Which of 12 crystals of space group Pm has a density of states near the Fermi level of 0.332 states/eV per atom (tolerance 0.020 states/eV per atom)? Candidates are evaluated sequentially with PBEsol in GPAW.

Earlier calculations give the mean nearest-neighbour distance of each candidate:

\begin{tabular}{lr}
\hline
candidate & mean nearest-neighbour distance (Å) \\
\hline
Pt2Ir2Si3Ge & 2.416 \\
Co2NiRuGe4 & 2.362 \\
PdPt3Si3Ge & 2.441 \\
TaSi3C4 & 1.814 \\
CoNi3SiPb3 & 2.414 \\
CoPtSiGe & 2.334 \\
Zr3TiSi4 & 2.560 \\
Ti3WSi2Ge2 & 2.629 \\
Ti2CoCu & 2.529 \\
NaAuH2O2 & 1.447 \\
Cd3Pt3Sn2 & 2.710 \\
Cu2Ir2W3Mo & 2.655 \\
\hline
\end{tabular}

Among crystals of space group Pm, previous calculations indicate that those with a larger mean nearest-neighbour distance mostly have a higher density of states near the Fermi level, which is used to select the next candidate.

Starting with NaAuH2O2, the density of states near the Fermi level is 0.110 states/eV per atom.

The result is too low. Next is a crystal with a larger mean nearest-neighbour distance: TaSi3C4, with 1.814 Å. It gives 0.225 states/eV per atom.

The last value lies below the target. Moving to a larger mean nearest-neighbour distance, CoPtSiGe (2.334 Å) is calculated, and 0.256 states/eV per atom is obtained.

The value falls short of the target. PdPt3Si3Ge, whose mean nearest-neighbour distance is larger at 2.441 Å, is calculated next. It gives 0.236 states/eV per atom.

The result for PdPt3Si3Ge moved away from the target, contrary to the rule of thumb, indicating that mean nearest-neighbour distance is not the only factor. Since the value is too low, the next candidate should have a larger mean nearest-neighbour distance. Zr3TiSi4, with 2.560 Å, gives 0.283 states/eV per atom.

A linear estimate in mean nearest-neighbour distance gives about 2.684 Å. The best match left is Cd3Pt3Sn2 (2.710 Å), with 0.330 states/eV per atom.

This crystal meets the criterion. The search ends after six runs.